For ZrSnPb2O6 (I4/m), I searched for the pressure that gives a density of 9.15 g/cm³ within 0.04 g/cm³, using calculations with SevenNet-0 in SevenNet. I could only run the calculations at 0, 4, 8 and 16 GPa.

At 0 GPa, where I began, the value came out as 8.37 g/cm³. The value so far was too low. Since pressure raises the density, I moved to 4 GPa, which gave 8.58 g/cm³. Using the last two runs for a linear estimate, I expected the target at roughly 14.9 GPa. At 16 GPa, the closest setting I had, the result was 9.17 g/cm³. Since this lies within the tolerance, I took it as the final result and stopped.